For 10 crystals of space group P3m1 that contain sulfur, the elastic constant C33 is computed one by one with LDA using VASP, until a value of 142 GPa within 5 GPa is found. For each candidate, the mean nearest-neighbour distance from earlier calculations is given in the table below.

```
candidate	mean nearest-neighbour distance (Å)
Hg6TeSe3S2	2.594
Cd6SeS5	2.508
ZrSeS	2.576
MgCdS2	2.446
Zn3TeS2	2.341
Al2CS	2.022
HfSeS	2.552
Zn2CdS3	2.325
Cd6TeSe3S2	2.569
BeCdSeS	2.216
```

In earlier results for crystals of space group P3m1 that contain sulfur, the mean nearest-neighbour distance and the elastic constant C33 mostly change in opposite directions: a larger mean nearest-neighbour distance is accompanied by a lower elastic constant C33. The choice of candidates follows this trend.

For Zn3TeS2, the first candidate, an elastic constant C33 of 136 GPa is calculated. Since the result is too low, a smaller mean nearest-neighbour distance is required. The candidate Zn2CdS3 (2.325 Å) gives 143 GPa. The crystal looked for is thus identified, its result matching the target of 142 GPa.